We search 8 crystals of three elements for one with a density of 3.7 g/cm³ to within 0.2 g/cm³. Candidates are calculated one after another using r2SCAN+rVV10 in the unnamed code.

For all candidates, the mean atomic mass is known in advance, as given in the following table.

| candidate | mean atomic mass (u) |
|---|---|
| CdPbSe2 (P-6m2) | 119.39 |
| SiPbBi2 (R3m) | 163.31 |
| HfPt3Se8 (C2/m) | 116.29 |
| CrGa2S4 (P-3m1) | 45.67 |
| TaSnSe4 (P-3m1) | 102.59 |
| MgCdS2 (P3m1) | 50.21 |
| Sr3PbO4 (Amm2) | 66.76 |
| Hf3PbO8 (Immm) | 72.56 |

Earlier results for crystals of three elements show that those with a higher mean atomic mass mostly have a higher density. This tendency guides the choice among the candidates.

The search begins with HfPt3Se8. Its density is 8.4 g/cm³.

Because this is too high, the search moves to CrGa2S4, a crystal with a lower mean atomic mass of 45.67 u. Its result is 3.8 g/cm³.

The search thus ends with this crystal, which meets the target within the tolerance.